### On the biaxial strain in the (110) plane required for a given band gap of Ba2SnO4 (I4/mmm)

At what biaxial strain in the (110) plane does the band gap of Ba2SnO4 (I4/mmm) reach 2.967 eV, to within 0.030 eV? This question is addressed here by calculations with PBE in FLEUR. The crystal structures had been relaxed beforehand with PBEsol. The set of settings at which calculations were possible is limited to -3, -1.5, 0, +1.5 and +3 %.

Calculated at 0 %, the value is 2.855 eV. The value lies below the target. To establish the direction in which to proceed, a second run is made at -3 %, with the result 3.090 eV.

A straight line through the last two results reaches the target at about -1.4 %. The nearest available setting is -1.5 %, which gives 2.980 eV. With this result inside the tolerance, the search is complete after three runs.